To establish the biaxial strain in the (0001) plane that gives C (P6_3/mmc) a minimum direct gap of 6.637 eV, within 0.020 eV, a series of G0W0@PBE calculations is run in VASP. The geometries were not optimized with the present method. They had been relaxed with PBE in advance. Calculations are available only at -0.8, 0, +0.8 and +1.6 %.

The first run, at +0.8 %, gives 6.513 eV. This is below the target. As a single run does not show which direction to take, a second run is made at 0 %. It gives 6.646 eV. The value is thus close enough to the target of 6.637 eV, and the search concludes. Interpolated between the calculated points, exactly 6.637 eV would be attained at about +0.054 %.